PBEsol calculations with GPAW 26.7.0 locate the pressure giving InAgSe2 (I-42d) a lattice parameter a of 5.97 Å (tolerance 0.01 Å). The accessible settings are restricted to 0, 1.5, 3 and 6 GPa.

We begin at 0 GPa and obtain 6.06 Å.

The current value is too high, and pressure usually shortens the lattice parameters. The search therefore moves to 1.5 GPa, with 6.01 Å.

Linear estimation puts the target at about 2.7 GPa. The nearest setting available is 3 GPa, giving 5.97 Å.

This satisfies the tolerance, and the search is complete after three runs.

All runs described above are listed below in the order performed.

```
pressure (GPa)	a (Å)
0	6.06
1.5	6.01
3	5.97
```